Finding the biaxial strain in the (100) plane at which Si2SnO6 (C222) reaches a target density

This section seeks the biaxial strain in the (100) plane that brings the density of Si2SnO6 (C222) to 3.077 g/cm³, within 0.008 g/cm³. The calculations are done with PBE in VASP 6.6.1. Within this work, runs are possible at -1.5, 0, +1.5 and +3 % and at no other settings.

The first run, at 0 %, gives 3.018 g/cm³. It is known that stretching a crystal usually lowers its density. With the present value too low, the next run therefore uses -1.5 %, which yields 3.072 g/cm³. The tolerance is satisfied at this point, which concludes the search.